Task: among 16 crystals of space group P4/mmm, find one with a phonon-limited resistivity at 300 K of 19.13 μΩ cm ± 2.00 μΩ cm. Each candidate is calculated separately with PBEsol in the unnamed code.

The Fermi velocity of each candidate is known from earlier calculations:

```
candidate  mean Fermi velocity (×10⁵ m/s)
ZrTaGe2                             4.575
TiVB2                               5.873
AlIr2W                              7.936
Ti2AlW                              3.883
NbCu2Ir                             3.436
AlGaIr2                             3.472
Hf2AlCu                             3.907
TaVW2                               5.932
NiCu3                               4.994
TiRu2Ge                             3.344
MgNbPt2                             6.054
ZrNbC2                              6.699
Al2PtMo                             3.607
Al3Ag                              11.084
TiIr2W                              4.206
TiTaSi2                             4.160
```

In earlier results for crystals of space group P4/mmm, Fermi velocities and phonon-limited resistivities at 300 K mostly move in opposite directions: a higher Fermi velocity, a lower phonon-limited resistivity at 300 K. The selection follows this trend.

We start with Al2PtMo and obtain 23.31 μΩ cm.

Too high, so next comes a crystal with a higher Fermi velocity: TiIr2W, at 4.206 ×10⁵ m/s. It gives 19.64 μΩ cm.

This crystal matches the target value 19.13 μΩ cm, so the search stops after two runs.